**Adjusting biaxial strain in the (100) plane to reach a target minimum direct gap for SiGeO4 (Cmmm)**

Goal: a minimum direct gap of 2.909 eV for SiGeO4 (Cmmm), within 0.050 eV, by adjusting the biaxial strain in the (100) plane. All runs use RPBE in GPAW 26.7.0. In this workflow I am limited to the settings -2, -1, 0, +1 and +2 %.

The first run, at 0 %, gives 2.407 eV.

This is too low. To learn which way to move, I run a second point at -2 %, which gives 2.928 eV.

The search is complete after two runs, as the result falls within the tolerance.

By interpolation between runs, the setting for exactly 2.909 eV is about -1.93 %.